The aim is to find the share of In replaced by Al at which In4SbAsP2 (Pm) has a lattice parameter b of 4.014 Å, to within 0.020 Å. Runs are made with PET-OMat-S+D3(BJ) in UPET. The available settings are 0, 25, 50, 75 and 100 %. Runs at other values are not possible.

Starting at 0 %, the value comes out as 4.316 Å.

Next run: 50 %, which gives 4.161 Å. It was chosen because the first run used a setting at one end of the range and gave too high a value, so all remaining candidates lie on one side.

A linear estimate through the two latest runs points to about 97 %. Taking the nearest setting, 100 %, we obtain 4.006 Å.

That is close enough to the target 4.014 Å, and the search ends after three runs.